# Selecting among crystals that contain tellurium by band gap

Calculations with r2SCAN0 in VASP are used to find, among 12 crystals that contain tellurium, one whose band gap is 4.4 eV within 0.1 eV. Candidates are taken one at a time. Each structure had first been relaxed with PBEsol. The mean atomic mass of each candidate is already known and is listed below.

```
candidate,mean atomic mass (u)
ZnTe (zinc blende),96.49
ZnTe (wurtzite),96.49
CdHgTeSe (R3m),129.89
ZnCd2Hg2Te5 (Imm2),132.94
CdHg4Te5 (R3m),155.28
MgHgTeSe (R3m),107.87
MgZnTe2 (P-4m2),86.22
Cd2HgTe2S (P3m1),118.78
Pb4TeSeS2 (Cmmm),137.44
ZnCd3Te4 (P-43m),114.13
Mg2HgTe2S (P3m1),89.41
MgTe (wurtzite),75.95
```

The choice is guided by earlier results for crystals that contain tellurium: within that group, those with a higher mean atomic mass mostly show a smaller band gap.

The search starts with ZnCd2Hg2Te5, which gives 1.6 eV. Too low, so the search moves to a lower mean atomic mass. MgTe, at 75.95 u, yields 4.4 eV. The search therefore ends here, after two runs, with this crystal as the answer.